Which biaxial strain in the (001) plane gives SiGeSn2O8 (Immm) a density of 5.830 g/cm³ within 0.020 g/cm³? Runs with PBE in VASP answer this. Runs are possible only at 0, +1, +2 and +3 %.

At 0 % the value is 6.040 g/cm³. The value so far is too high. Since stretching a crystal usually lowers its density, the next setting is +1 %, which gives 5.934 g/cm³. The last two runs, joined by a straight line, put the target near +2.0 %. At +2 %, the closest setting available: 5.831 g/cm³. The search is complete after three runs, as this result lies within tolerance.